Among crystals that contain selenium, a crystal with the wanted minimum direct gap

The minimum direct gap of 13 crystals that contain selenium is calculated one by one with PBEsol in VASP until one comes within 0.07 eV of 0.28 eV.

The mean atomic mass of each candidate is already known and is listed below.

| candidate | structure | mean atomic mass (u) |
|---|---|---|
| NaLiCu2Se2 | Immm | 52.49 |
| Mg5Se4S | R3m | 46.95 |
| CuBiSeO | P4/nmm | 91.87 |
| Sn2Se3S | C2 | 84.40 |
| Li3AgSe2 | R-3m | 47.77 |
| Zn5PbSe4S2 | Cm | 76.18 |
| Sc4ZnCdSe8 | C2 | 70.67 |
| Hg3AsSe4I | P6_3mc | 124.39 |
| Pb6TeSe2S3 | C2/m | 135.41 |
| Zn2HgTe2Se | I-4m2 | 110.92 |
| GeSe2 | C222_1 | 76.86 |
| Ta2Se5 | Pmmn | 108.11 |
| Si3SnSe8 | P-4 | 69.56 |

Since earlier results for crystals that contain selenium show that those with a higher mean atomic mass mostly have a smaller minimum direct gap, the mean atomic mass of each candidate offered a guide to where its minimum direct gap would lie.

1. Zn5PbSe4S2 is calculated first. Its minimum direct gap is 1.50 eV.
2. The result lies above the target. The next candidate therefore has a higher mean atomic mass: Hg3AsSe4I, at 124.39 u, which gives 1.19 eV.
3. The result is too high. Turning to a higher mean atomic mass, the next candidate is Pb6TeSe2S3 (135.41 u), which gives 0.24 eV.

With this, the search has found the crystal it was looking for after three runs.